### Targeting a specified volume per atom in SiGeO4 (P2_1/c) through control of strain along [001] under uniaxial stress

At what strain along [001] under uniaxial stress does SiGeO4 (P2_1/c) attain a volume per atom of 8.586 Å³, to within 0.006 Å³? Calculations with PBEsol in VASP 6.6.1 are used to answer this. Within this study, a crystal can be evaluated at -1.5, -0.75, 0, +0.75 and +1.5 % only.

At 0 %, the initial calculation yields 8.616 Å³. The result up to this point is too high. Given that stretching a crystal usually gives it more volume, the setting −1.5 % is examined next. It gives 8.558 Å³. A linear estimate from the two latest runs gives approximately −0.78 %. The nearest available setting is −0.75 %, where the result is 8.588 Å³. This is within the tolerance around the target, and no further runs are needed. The search required three runs in total.